Searching crystals of three elements for a target density

The task is to find, among 12 crystals of three elements, the one with a density of 5.4 g/cm³ within 0.3 g/cm³. Calculations with SevenNet-l3i5 in SevenNet treat the candidates one by one.

The following table lists the mean atomic mass of each candidate, which is already known.

<table>
<tr><th>candidate</th><th>structure</th><th>mean atomic mass (u)</th></tr>
<tr><td>SrPd2As2</td><td>I4/mmm</td><td>90</td></tr>
<tr><td>NbVO5</td><td>Pmn2_1</td><td>32</td></tr>
<tr><td>SnPbF4</td><td>R-3m</td><td>67</td></tr>
<tr><td>TiNbO4</td><td>Imm2</td><td>34</td></tr>
<tr><td>Ti3AlO6</td><td>R3</td><td>27</td></tr>
<tr><td>ScAlO3</td><td>R-3</td><td>24</td></tr>
<tr><td>ZrHf3N2</td><td>Cc</td><td>109</td></tr>
<tr><td>In5Sb4As</td><td>R3m</td><td>114</td></tr>
<tr><td>FeCo2Ni</td><td>P-6m2</td><td>58</td></tr>
<tr><td>AgSnF6</td><td>P-1</td><td>43</td></tr>
<tr><td>Fe2CoPt</td><td>Pmmm</td><td>91</td></tr>
<tr><td>Al3BiO6</td><td>Cm</td><td>39</td></tr>
</table>

In earlier results for crystals of three elements, the density is mostly higher when the mean atomic mass is higher. The candidates are chosen with this in mind.

A calculation for ScAlO3, the first candidate, gives a density of 3.9 g/cm³. The result falls short of the target. The search moves to a higher mean atomic mass and takes Al3BiO6 (39 u), which gives 5.3 g/cm³. This crystal meets the target of 5.4 g/cm³, so no further candidate follows.